A target density among crystals that contain hydrogen

I have 13 crystals that contain hydrogen to choose from and want one with a density of 0.838 g/cm³, within 0.200 g/cm³. The density is calculated with PBE in VASP, candidate by candidate.

As a guide, here is the known mean atomic mass of each candidate.

| candidate | structure | mean atomic mass (u) |
|---|---|---|
| TiH3 | P6_3/mmc | 12.72 |
| In3H | Cu3Au type | 86.37 |
| Be16H | P2/m | 8.54 |
| NaH3 | C2/c | 6.50 |
| Ca2H3 | P-3m1 | 16.64 |
| TaHO2 | P6_3/mmc | 53.49 |
| Na7H | I-43m | 20.24 |
| Rb2AlH4 | P6/mmm | 28.85 |
| Zr2H3 | R-3m | 37.09 |
| HgH | Fmmm | 100.80 |
| Al2H5 | P-6m2 | 8.43 |
| KSiH | P4/mmm | 22.73 |
| In2SiH2 | P4/mmm | 51.95 |

Earlier results on crystals that contain hydrogen link a higher mean atomic mass to a higher density in most cases, and I rely on that when picking candidates.

The first candidate is KSiH. Its density comes out as 2.124 g/cm³.

That is too high, so I turn to a crystal with a lower mean atomic mass: Al2H5, whose mean atomic mass is 8.43 u. It gives 1.228 g/cm³.

Since the value is too high, I choose a crystal with a lower mean atomic mass, namely NaH3 at 6.50 u. Its result is 0.698 g/cm³.

This crystal meets the requirement, so no further candidates need to be checked.